Among 12 crystals that contain oxygen, one with a band gap of 1.04 eV, within 0.20 eV, is to be found. Candidates are calculated one by one with LDA in the unnamed code.

We already know the mean atomic mass of all candidates:

```
candidate                  mean atomic mass (u)
OsO4 (C2/c)                               50.85
BaTiO3 (cubic perovskite)                 46.64
In2O3 (Ia-3)                              55.53
V2O5 (C2/m)                               25.98
KTaO3 (cubic perovskite)                  53.61
SiO2 (Ima2)                               20.03
Ba2TiO4 (P4/mmm)                          55.22
SiO2 (Cmcm)                               20.03
WO3 (Pbcm)                                57.96
LaNbO4 (I4_1/a)                           49.30
LiNbO3 (P2_1/c)                           29.57
SiO2 (Pmma)                               20.03
```

For crystals that contain oxygen, earlier results suggest that the band gap tends to be smaller when the mean atomic mass is higher. We let this guide the search.

Starting with SiO2 (Ima2), we find a band gap of 5.67 eV.

Too high. We therefore choose WO3, whose mean atomic mass is higher (57.96 u), and find 1.09 eV.

This is the crystal we were looking for, so the search ends after two runs.